The target is a Fermi velocity of 9.077 ×10⁵ m/s for CuPd (CsCl type), with a tolerance of 0.010 ×10⁵ m/s. We vary the biaxial strain in the (111) plane and calculate each setting with HSE06 in the unnamed code. For this question the available settings are -1.5, -1, -0.5 and 0 %. Intermediate values cannot be run.

We start at -1.5 % and obtain 8.885 ×10⁵ m/s.

Since the first run, at the very edge of the range, fell short of the target, the search could only move one way. The run at -1 % followed and returned 8.975 ×10⁵ m/s.

Following a straight line through the last two runs leads to roughly -0.43 %. The closest available setting, -0.5 %, yields 9.036 ×10⁵ m/s.

A linear estimate from the last two runs puts the target near -0.16 %. We run at 0 %, the closest setting available, and get 9.083 ×10⁵ m/s.

That is within tolerance: 0 % gives 9.083 ×10⁵ m/s, against a target of 9.077 ×10⁵ m/s.